# Identifying a crystal with a target Debye temperature among crystals that contain sodium

We sought, among 13 crystals that contain sodium, a crystal with a Debye temperature of 247.4 K to within 10.0 K. Candidates were calculated one after another with PET-OMat-S using UPET. As a starting point, the table below lists the mean nearest-neighbour distance of each candidate as obtained in earlier calculations.

```
candidate   structure  mean nearest-neighbour distance (Å)
NaAgSe           Pnma                                 2.84
NaNbCrS4         P2/m                                 2.49
Na9Si4       P6_3/mmc                                 2.86
Na3SbSe3S         R3m                                 2.62
NaCrSeS           R3m                                 2.58
Na2Cu2MoO6       C2/m                                 2.01
CsKNaAlH6       F-43m                                 2.10
Rb3NaH4          Pmmm                                 2.79
Na6ZnSe2S2     Cmc2_1                                 2.66
Na2NiAs2         Cmcm                                 2.65
Na3Ag3As2        R-3m                                 2.80
NaBiPI            R3m                                 2.96
Na2CoSiO4        C2/m                                 1.98
```

Earlier results establish a tendency within crystals that contain sodium: those with a larger mean nearest-neighbour distance mostly have a lower Debye temperature. The candidates were chosen with this in mind. The first candidate, Rb3NaH4, gives a Debye temperature of 195.6 K. As the result falls short of the target, we turned to a crystal with a smaller mean nearest-neighbour distance, namely Na6ZnSe2S2 (2.66 Å), which yields 244.1 K. This crystal thus satisfies the target of 247.4 K within the tolerance and is the one sought.